It is to be determined at which biaxial strain in the (0001) plane the density of Hf3Ti2N5 (R-3m) reaches 10.997 g/cm³, within 0.010 g/cm³. This is answered by calculations with MACE-MPA-0 in MACE. Runs are possible at the following settings only: -2.4, -1.6, -0.8 and 0 %.

Starting at -0.8 %, the first result is 10.794 g/cm³.

Because stretching a crystal usually lowers its density and the current value is too low, -2.4 % is chosen for the next run. It yields 10.992 g/cm³.

This result is accepted as within the tolerance, and the search is concluded.